The biaxial strain in the (001) plane at which CsSnBrCl2 (P4/mmm) attains a specified mean nearest-neighbour distance

At which biaxial strain in the (001) plane does the mean nearest-neighbour distance of CsSnBrCl2 (P4/mmm) reach 3.041 Å, within 0.003 Å? This is determined here through PBEsol calculations in ABINIT 10.8.3. Results can be obtained at 0, +1, +2 and +3 %. Intermediate or additional settings are not available.

Starting at 0 %, the value obtained is 3.020 Å. At this stage the result is too low. It is known that stretching a crystal usually moves its atoms apart. The search therefore moves to +1 %, where the value is 3.042 Å. This lies within the tolerance, and the search ends here. Interpolation between the calculated points gives about +0.95 % for a value of exactly 3.041 Å.